The question for MnW (Cmmm) is this: at which shear strain between [100] and [001] does its mean nearest-neighbour distance come to 2.5541 Å, within 0.0030 Å? Calculations with MACE-MPA-0 in MACE will tell us. Here the choice is limited: a run can be performed at 0, +1.12, +2.25 and +3.38 %, and at no other setting.

We begin at +1.12 %, where the calculation yields 2.5762 Å. This is too high, and a single run does not tell us which way to move, so we make a second run at +2.25 %. It gives 2.5621 Å. Fitting a straight line to the last two points, we expect the target at about +2.9 %, so the next run is at +3.38 %, the nearest available setting. It yields 2.5479 Å. The search ends without a setting that hits the target. The results for the neighbouring settings +2.25 % and +3.38 % bracket 2.5541 Å, but neither lies within the tolerance. Interpolating linearly between them, the target would be reached at about +2.9 %, while the closest actual result is that of +3.38 %, 2.5479 Å.